## A search of crystals of space group I4/mmm for a specified density

The task was to identify which of 9 crystals of space group I4/mmm has a density of 10.8 g/cm³ within 0.1 g/cm³. The density was computed successively for individual candidates with PBEsol in VASP 6.6.1.

The mean atomic mass of each candidate is already known and is listed below.

```
candidate	mean atomic mass (u)
ZrHf2C3	80.71
Sr2ZrO4	47.21
Li2Nb2PbO7	43.24
ZrMo2CN2	53.86
YAg2P2	73.32
TaAl2Cu	74.61
La4Pt3O10	76.52
LaCo2P2	63.74
Sc2GaInN4	41.31
```

Earlier results for crystals of space group I4/mmm show that those with a higher mean atomic mass mostly have a higher density. This trend was used to guide the choice among the candidates. The calculation for TaAl2Cu, taken first, gives 8.2 g/cm³. To raise the result, we selected a crystal with a higher mean atomic mass: ZrHf2C3, at 80.71 u. Its calculation yields 10.8 g/cm³. As this value matches the target within the tolerance, the search ends with this crystal, after two runs in total.